# Which share of S replaced by O yields the wanted lattice parameter a in Hf2SnS6 (single layer)

Which share of S replaced by O gives Hf2SnS6 (single layer) a lattice parameter a of 3.638 Å? A deviation of up to 0.010 Å is accepted. The lattice parameter a is calculated with MACE-MPA-0+D3(BJ) in MACE 0.3.16. The available settings are 0, 16.7, 50, 83.3 and 100 %. No others can be computed.

The first setting tried is 100 %. It yields 3.229 Å. The value from the first run is too low. That run used an extreme setting, so every remaining setting lies on one side. We try 50 % next and get 3.397 Å. The last step went the right way, but not far enough. We go further, to 16.7 %, and get 3.607 Å. The direction was right, the step too small. Next is 0 %, which gives 3.641 Å. Close enough to the target of 3.638 Å. The search ends after four runs. For exactly 3.638 Å, interpolation suggests about 1.5 %.